Thickness of a film with (110) faces required for a given ionisation energy of MgTe (rock salt)

At which thickness of a film with (110) faces does the ionisation energy of MgTe (rock salt) equal 5.19 eV, within 0.01 eV? r2SCAN calculations in GPAW 26.7.0 are used to answer this. Runs are available at 4.2, 8.4, 12.5 and 16.7 Å and at no intermediate or further settings.

Starting at 16.7 Å, the calculated value is 4.94 eV. The first run used a setting at one end of the available range, and the result was too low. Only settings on one side are therefore left, and 12.5 Å was run next. It gave 4.98 eV. The direction was right, but a larger step is needed. At 8.4 Å, the result is 5.07 eV. The last step went in the right direction but not far enough, so the next run is at 4.2 Å. It gives 5.19 eV. This meets the target within the tolerance. The search stops here, with four runs made in total.